Strain normal to the plane of CsTaS3 (P6_3mc) as a function of biaxial strain in the (0001) plane

To locate the biaxial strain in the (0001) plane that brings the strain normal to the plane of CsTaS3 (P6_3mc) to −0.117 % (tolerance 0.020 %), we carried out a series of PET-OMat-S calculations with UPET. Calculations are available only at the following settings: -2, -1, +1 and +2 %.

At +2 %, the calculation gives −0.148 %. Because a crystal that is stretched in a plane usually gets thinner across it, a value that is too low indicates on which side the target lies. The next run was therefore made at +1 % and yielded −0.063 %. The search ends without a setting that meets the tolerance. The target of −0.117 % falls between the results obtained at +1 % and +2 %, which are adjacent among the available settings. The nearest value, −0.148 %, belongs to +2 %. A straight line between the two results would reach the target at about +1.6 %.